## Finding a target minimum direct gap among crystals of space group C2

The target is a minimum direct gap of 4.79 eV, with a tolerance of 0.20 eV. The candidates are 12 crystals of space group C2. The minimum direct gap comes from r2SCAN calculations in the unnamed code, one crystal at a time.

Earlier calculations give the formation energy of each candidate. They are listed below.

| candidate | formation energy (eV/atom) |
|---|---|
| K2Ag2SiGeO6 | -1.675 |
| Ga2Cu2Se3S | -0.610 |
| In2Cu2Te3S | -0.418 |
| GaPSe2S2 | -0.449 |
| ScAlSi2O7 | -3.269 |
| Si3CO8 | -2.456 |
| LuYTa2O8 | -3.543 |
| SnC3O8 | -1.089 |
| TiSi2O6 | -3.072 |
| Na3LiNb4O12 | -2.699 |
| Si3GeO8 | -2.692 |
| Zn6TeS5 | -0.894 |

Among crystals of space group C2, those with a higher formation energy mostly have a smaller minimum direct gap. The search uses this as a guide.

First candidate: Na3LiNb4O12, with a minimum direct gap of 4.33 eV. Below the target. The search turns to TiSi2O6, whose formation energy is -3.072 eV/atom, a lower value. Its result is 4.86 eV. That is close enough to 4.79 eV. This crystal is the one looked for.